One candidate at a time, vdW-DF-C09 runs in SIESTA look for a crystal among 9 crystals that contain rhenium with a formation energy of -2.270 eV/atom, within 0.070 eV/atom.

Earlier calculations give the volume per atom of each candidate:

| candidate | volume per atom (Å³) |
|---|---|
| ReWSe2S2 (P3m1) | 18.6 |
| ReWTeS3 (P2_1/m) | 19.0 |
| ReMo3S8 (Pmm2) | 17.2 |
| ReMoSe2S2 (P3m1) | 18.5 |
| SrReO3 (P6_3mc) | 13.9 |
| TiReMo2S8 (Imm2) | 17.4 |
| BaReO3 (P6_3mc) | 14.9 |
| Re3MoO12 (P4/mmm) | 13.3 |
| ReSnSe2S2 (P3m1) | 21.1 |

Since a larger volume per atom has mostly meant a higher formation energy for crystals that contain rhenium in earlier results, the next candidate is picked by its volume per atom. Starting with TiReMo2S8, the calculated formation energy is -1.185 eV/atom. To come down, the next choice is SrReO3, whose volume per atom of 13.9 Å³ is smaller. It gives -2.206 eV/atom. The result meets the target of -2.270 eV/atom, which ends the search with this crystal.